At which pressure does the volume per atom of BaAl2SnO6 (P4/mmm) reach 10.151 Å³, within 0.040 Å³? Calculations with rigid-ion Morse in LAMMPS 22 Jul 2025 answer this. The runs are limited to 0, 4, 8, 12 and 16 GPa.

We start at 4 GPa. The result is 10.534 Å³.

The value so far is too high. We know that pressure lowers the volume per atom. This points to 8 GPa as the next setting. It gives 10.341 Å³.

A linear estimate from the last two runs points to about 11.9 GPa. We run at 12 GPa, the closest setting available. The result is 10.166 Å³.

The tolerance is met, so the search ends. It took three runs in total.